# Searching among crystals of two elements for a crystal with a given density of states near the Fermi level

The task is to pick from 13 crystals of two elements one whose density of states near the Fermi level is 0.416 states/eV per atom, to within 0.050 states/eV per atom. I run GAM calculations in VASP for one candidate after another.

The table below shows the mean nearest-neighbour distance for every candidate, taken from earlier calculations.

| candidate | structure | mean nearest-neighbour distance (Å) |
|---|---|---|
| TiPt | CsCl type | 2.757 |
| IrSe2 | rutile | 2.508 |
| VGa | Cmcm | 2.538 |
| Ni3Sn4 | C2/m | 2.611 |
| PtSi2 | fluorite | 2.477 |
| TaPt | CsCl type | 2.808 |
| RuSe2 | rutile | 2.484 |
| RuS2 | rutile | 2.335 |
| NiSi2 | fluorite | 2.306 |
| IrO2 | rutile | 1.982 |
| VPt | CsCl type | 2.725 |
| TiCu | P4/nmm | 2.630 |
| ScP | rock salt | 2.645 |

Earlier results for crystals of two elements show that those with a larger mean nearest-neighbour distance mostly have a higher density of states near the Fermi level. I use this to choose the next candidate.

I begin with NiSi2 and get a density of states near the Fermi level of 0.287 states/eV per atom. To bring the value up I need a larger mean nearest-neighbour distance, so I calculate RuS2 (2.335 Å) and find 0.449 states/eV per atom. This crystal is the answer, and I need no further candidates.